**Identification among crystals of space group Cmc2_1 of a crystal with a given effective electron mass**

This entry records the search for a crystal, among 9 crystals of space group Cmc2_1, with an effective electron mass of 0.352 mₑ, within 0.050 mₑ. The effective electron mass is calculated with rev-vdW-DF2 in Quantum ESPRESSO 7.5, one candidate at a time.

The band gap of each candidate is known from earlier calculations and is listed below.

```
candidate  band gap (eV)
HgBr2                2.0
HgI2                 1.8
BrF3                 2.0
ZnGeO2               1.3
HgCl2                2.7
ScHO2                4.4
ZnSnO2               0.7
MgGeO2               1.8
Sn2SbS2I3            0.7
```

For crystals of space group Cmc2_1, previous results show a tendency for the effective electron mass to be larger where the band gap is larger. This is used to guide the search.

1. The first candidate is MgGeO2, whose effective electron mass comes out as 0.424 mₑ.
2. Too high, so ZnGeO2 is tried next, with a smaller band gap of 1.3 eV. Its result is 0.352 mₑ.

The deviation from the target is within the tolerance, which identifies this crystal as the one sought.